The aim was a strain normal to the plane of 0.451 % for BaSrTi2O6 (R3m), within 0.080 %, by varying the biaxial strain in the (0001) plane. Calculations used PET-OMat-S+D3(BJ) in UPET 0.3.1. Only -2, -1, +1 and +2 % are available as settings for the runs.

Starting at +2 %, we obtain -0.656 %.

The current result is too low. Because a crystal that is stretched in a plane usually gets thinner across it, the search moved to -1 %, which gave 0.404 %.

This lies within the tolerance, which ends the search after two runs.